The aim is to find, among 12 films with (001) faces that contain nitrogen, a crystal whose ionisation energy is 3.2 eV within 0.1 eV. We calculate one candidate after another, using PBEsol in VASP. For each candidate, the mean nearest-neighbour distance is available from previous calculations and is listed below.

```
candidate      crystal structure                     film  mean nearest-neighbour distance (Å)
AlN(001)                       –  10 Å, Al at the surface                               2.0124
ScAlInN3(001)                  –  10 Å, Al at the surface                               2.0654
Sc2GaN3(001)              I4/mmm                    6.6 Å                               2.0987
Sb3N5(001)                  Cmcm                   15.6 Å                               2.0417
Ta2SbN5(001)                   –  10 Å, Sb at the surface                               1.9725
YWN3(001)                   C2/c                    5.8 Å                               1.9363
TaNO(001)                   C2/m                   19.2 Å                               1.9402
YScInN3(001)                   –   10 Å, Y at the surface                               2.2068
ZrNF(001)                 P2_1/c                    7.9 Å                               2.0494
Sc3Ga2N5(001)               C2/m                   14.8 Å                               2.0531
NbNO(001)                 P2_1/c                   10.2 Å                               1.9468
Zr2N2O(001)                 Pnma                   16.8 Å                               2.1260
```

For films with (001) faces that contain nitrogen, earlier results suggest that the ionisation energy is mostly lower where the mean nearest-neighbour distance is larger. We let this guide the search.

1. The first candidate is Ta2SbN5(001), and its ionisation energy comes out as 5.0 eV.
2. That is too high, so next comes a crystal with a larger mean nearest-neighbour distance: Zr2N2O(001), whose mean nearest-neighbour distance is 2.1260 Å. It gives 4.9 eV.
3. The result is above the target, so we pick a crystal with a larger mean nearest-neighbour distance. YScInN3(001), at 2.2068 Å, gives 2.9 eV.

After three runs, the search stops without finding the crystal. The rule behind the search places its mean nearest-neighbour distance between 2.1260 Å and 2.2068 Å, and no candidate left untried has a value there. The nearest we came was YScInN3(001), with 2.9 eV.